At which biaxial strain in the (001) plane does the density of Ga2Pt (antifluorite) reach 10.271 g/cm³, within 0.006 g/cm³? Calculations with PBE in GPAW 26.7.0 answer this. We are restricted to runs at -0.8, 0, +0.8 and +1.6 %.

Starting at 0 %, we obtain 10.241 g/cm³.
It is known that stretching a crystal usually lowers its density. Since the value so far is too low, this points the search toward −0.8 %, and that setting gives 10.273 g/cm³.
The search is therefore complete after two runs, with the result within the tolerance.
Interpolated between the runs, the value would equal 10.271 g/cm³ at about −0.750 %.